## Choosing one of the crystals of three elements by its minimum direct gap

My aim was to find a crystal among 15 crystals of three elements with a minimum direct gap of 2.222 eV, allowing a deviation of 0.100 eV. Each candidate was calculated separately with PBE+D3(BJ) in CP2K 2026.2. Before these calculations, I had relaxed the crystal structures with PBE.

The table below lists the mean atomic mass of each candidate, which was already known.

| candidate | mean atomic mass (u) |
|---|---|
| MgZn3S4 (R-3m) | 43.6 |
| ZnHgS2 (R3m) | 82.5 |
| NaSbO3 (R-3) | 38.5 |
| Cd4SeS3 (R3m) | 78.1 |
| Cs3GaP2 (C2/c) | 88.4 |
| MgZn5O6 (P31m) | 37.3 |
| Mg2ZnO3 (C2/m) | 27.0 |
| Ga3In4P7 (R3m) | 63.2 |
| SrMg2As2 (P-3m1) | 57.2 |
| K6HgTe4 (P6_3mc) | 86.0 |
| LiAlO2 (R-3m) | 16.5 |
| ZnGeO3 (R-3) | 37.2 |
| AlGa5N6 (Cm) | 38.3 |
| Sr3SiSe (P3m1) | 74.0 |
| Al3In4P7 (R3m) | 54.1 |

My choice was guided by a trend in earlier results for crystals of three elements: those with a higher mean atomic mass mostly have a smaller minimum direct gap.

For Sr3SiSe, the first candidate, I got a minimum direct gap of 0.630 eV.

This was too low, so I chose a crystal with a lower mean atomic mass next: MgZn3S4, whose mean atomic mass is 43.6 u. It gave 0.453 eV.

For MgZn3S4, the value went in the wrong direction, which shows that the mean atomic mass alone does not decide the result. I kept on with the search. To bring the result up, I went to LiAlO2, which has a lower mean atomic mass (16.5 u). Its result was 6.250 eV.

I drew a straight line through my last two results, which reaches the target at a mean atomic mass of roughly 35.3 u. I therefore chose ZnGeO3, whose mean atomic mass is 37.2 u, and got 2.193 eV.

That meets the target of 2.222 eV within the tolerance, so this is the crystal I wanted, found after four runs.